# Dependence of the density of CuAg5Sn2 (Pm) on strain along [010] under uniaxial stress

At which strain along [010] under uniaxial stress does the density of CuAg5Sn2 (Pm) come to 9.62 g/cm³, within a tolerance of 0.01 g/cm³? This is established through calculations with r2SCAN using the unnamed plane-wave code. Calculations can be performed only at the following settings: -2, -1, 0, +1 and +2 %.

The first run, at -1 %, gives 9.66 g/cm³. The result so far is too high. The relation that stretching a crystal usually lowers its density determines the side on which the search continues, and the calculation at 0 % yields 9.64 g/cm³. A straight line fitted to the last two values meets the target at approximately +1.0 %. The run at +1 %, the setting closest to this estimate, returns 9.62 g/cm³. This agrees with the target within the tolerance, so no further calculation is required.

The table that follows lists each run in the order in which it was made.

| strain (%) | density (g/cm³) |
|---|---|
| -1 | 9.66 |
| 0 | 9.64 |
| 1 | 9.62 |